The question is which of 13 sheets that contain aluminium has a band gap of 1.635 eV, within 0.200 eV. The band gap is calculated with PBEsol in SIESTA 5.4.2, one candidate at a time. Earlier calculations give the mean nearest-neighbour distance for every candidate. They are listed here.

\begin{tabular}{lr}
\hline
candidate & mean nearest-neighbour distance (Å) \\
\hline
VAlTe2Se2 & 2.5656 \\
LiAlCl4 & 2.3538 \\
AlClO & 2.0200 \\
TaAlTe2Se2 & 2.6296 \\
LiAlBr4 & 2.5287 \\
LiAlI4 & 2.7789 \\
AlPTe2Se2 & 2.5844 \\
AlSb & 2.8006 \\
NbAlTe2Se2 & 2.6345 \\
Al2SeS & 2.3958 \\
AlCl3 & 2.3419 \\
Al2TeSe & 2.5665 \\
AlPd4RuI2 & 2.6991 \\
\hline
\end{tabular}

Earlier results for sheets that contain aluminium show a trend. Those with a larger mean nearest-neighbour distance mostly have a smaller band gap. This trend guides the choice of candidates.

The first candidate is AlCl3. Its band gap comes out as 5.405 eV. The last result is too high. A larger mean nearest-neighbour distance should help, so AlPd4RuI2 (2.6991 Å) is calculated. It gives 0.000 eV. The last two results, joined by a straight line, suggest a mean nearest-neighbour distance of about 2.5910 Å. AlPTe2Se2 is nearest among those left, at 2.5844 Å. It gives 0.000 eV. This lies below the target. Next is Al2SeS, whose mean nearest-neighbour distance is smaller, at 2.3958 Å. Its result is 1.988 eV. This lies above the target. Next is LiAlBr4, whose mean nearest-neighbour distance is larger, at 2.5287 Å. Its result is 3.105 eV. LiAlBr4 did not follow the tendency. Its result is further from the target. The mean nearest-neighbour distance is not the whole story, and the search goes on. To bring the value down, a crystal with a larger mean nearest-neighbour distance is chosen: Al2TeSe, at 2.5665 Å. It gives 1.590 eV. This crystal is the one that was searched for.